Target: density of GdAlGa2O6 (R3) equal to 6.705 g/cm³ (tolerance 0.006 g/cm³). Varied: strain along [0001] under uniaxial stress. Method: PBEsol, VASP. Runs exist for -1.5, -0.75, 0, +0.75 and +1.5 % only. Other settings are not covered.

At 0 %, the first calculation yields 6.739 g/cm³. The current value is too high. Since stretching a crystal usually lowers its density, the next setting is +0.75 %, which gives 6.709 g/cm³. The result matches 6.705 g/cm³ within the tolerance. The search ends after two runs.